Our aim is a transverse strain of 0.57 % for Ga2InN3 (P-3m1), within 0.05 %. The setting to vary is the strain along [11-20] under uniaxial stress, and each run is a PET-OMat-S+D3(BJ) calculation in UPET 0.3.1. Runs can be done at -2, -1, +1 and +2 %, but not at any setting in between or beyond.

The first run, at +1 %, gives -0.24 %. Physics helps here: a crystal that is stretched in one direction usually shrinks across it. As the current value is too low, we move to -1 %. The result is 0.26 %. A straight line through the last two runs reaches the target at about -2.2 %. The nearest available setting is -2 %, which gives 0.54 %. That meets the target of 0.57 %. The search is complete after three runs.